The exercise asked at which volume per atom the band gap of NaCl (rock salt) reached 6.65 eV, within 0.02 eV. Calculations with HSE06 in the unnamed plane-wave code were used to answer it. The available settings were 21.237, 21.566, 21.813, 21.915, 22.016 and 23.949 Å³, and no calculations were made between or beyond them.

The search started with a run at 21.237 Å³, which gave 6.72 eV. With the first run at the end of the available range and its result too high, every remaining candidate lay on one side. We took 21.915 Å³ next and obtained 6.58 eV. The linear estimate from the last two runs was about 21.58 Å³. The closest setting available was 21.566 Å³, and it gave 6.65 eV. The result was close enough to 6.65 eV, within the tolerance, and the search stopped here.